We search 11 crystals with the antifluorite structure for a shear modulus of 50.3 GPa within 2.0 GPa, running MACE-MPA-0 in MACE for one candidate after another.

For each candidate, the mean nearest-neighbour distance is already known from previous calculations:

```
candidate	mean nearest-neighbour distance (Å)
Li2Se	2.62
Ga2Au	2.69
Li2O	2.02
Al2Cu	2.51
Li2S	2.48
Ir2P	2.40
Ga2Pt	2.60
Al2Ni	2.46
Li2Te	2.82
Ir2Sb	2.61
Co2B	2.10
```

The choice of candidate follows a trend seen in earlier results for crystals with the antifluorite structure: a larger mean nearest-neighbour distance mostly comes with a lower shear modulus. For Ir2P, the first candidate, the calculated shear modulus is 118.2 GPa. Above the target, so the search turns to a larger mean nearest-neighbour distance. Li2Te, at 2.82 Å, yields 20.8 GPa. Joining the last two results by a straight line gives a mean nearest-neighbour distance of about 2.69 Å. Ga2Au, with 2.69 Å, is nearest among those left and yields 13.7 GPa. Contrary to the rule of thumb, Ga2Au moved the result away from the target. The mean nearest-neighbour distance alone does not decide. Since the value is too low, we choose Li2S, whose mean nearest-neighbour distance is smaller at 2.48 Å. The result is 31.6 GPa. The value falls short. Al2Ni, with a smaller mean nearest-neighbour distance of 2.46 Å, is tried next and gives 51.6 GPa. This crystal meets the target of 50.3 GPa within tolerance, so the search stops.